Search among crystals of three elements for a wanted effective electron mass

Of 8 crystals of three elements, which reaches an effective electron mass of 0.728 mₑ (tolerance 0.020 mₑ)? Each candidate is calculated in turn with RPBE in SIESTA. The crystal structures were relaxed beforehand with PBEsol. Candidates and their band gap from prior calculations:

```
candidate	structure	band gap (eV)
Li8SeO3	Pm-3m	2.706
Sc3InO6	Cm	3.641
Si3SnO8	P3	3.612
SrSnO3	Pnma	1.980
Na2TeO3	Pma2	2.562
ScBiO3	R3c	3.176
SiGe3O8	Immm	2.209
Li8Se3O	Pm-3m	2.537
```

Guide for the search: in crystals of three elements, earlier results pair a larger band gap mostly with a larger effective electron mass.

1. Run 1: SiGe3O8. Result 0.310 mₑ.
2. A larger band gap should raise the result. Candidate ScBiO3 (3.176 eV) gives 0.725 mₑ.

The target was 0.728 mₑ, and this crystal meets it. Search stopped after two runs.